We search 9 crystals that contain tungsten for a Young's modulus of 436.37 GPa, within 9.00 GPa, calculating one candidate at a time with r2SCAN in the unnamed plane-wave code. Earlier calculations give the formation energy for every candidate, as shown in the following table.

<table>
<tr><th>candidate</th><th>structure</th><th>formation energy (eV/atom)</th></tr>
<tr><td>Re2W3</td><td>R-3m</td><td>0.05</td></tr>
<tr><td>TaNbRuW</td><td>F-43m</td><td>-0.13</td></tr>
<tr><td>Al10WMo</td><td>P312</td><td>-0.23</td></tr>
<tr><td>VWC2</td><td>Pmm2</td><td>-0.17</td></tr>
<tr><td>PtIrWMo</td><td>Pmm2</td><td>-0.32</td></tr>
<tr><td>VWC2</td><td>P-3m1</td><td>-0.15</td></tr>
<tr><td>TiWC2</td><td>P4/mmm</td><td>-0.55</td></tr>
<tr><td>PtIrW2</td><td>Pmm2</td><td>-0.28</td></tr>
<tr><td>Ta2WN3</td><td>R32</td><td>-0.95</td></tr>
</table>

For crystals that contain tungsten, earlier results indicate that the Young's modulus is mostly lower where the formation energy is higher. The choice of candidates follows this.

1. The search begins with PtIrW2. Its Young's modulus is 484.24 GPa.
2. Being above the target, this calls for a higher formation energy. VWC2 (P-3m1), at -0.15 eV/atom, gives 532.08 GPa.
3. The result for VWC2 (P-3m1) moved away from the target, against the rule of thumb, so the formation energy is not all that counts. The search continues. Being above the target, this calls for a higher formation energy. Re2W3, at 0.05 eV/atom, gives 440.95 GPa.

The crystal matches the target value 436.37 GPa within the tolerance, which ends the search.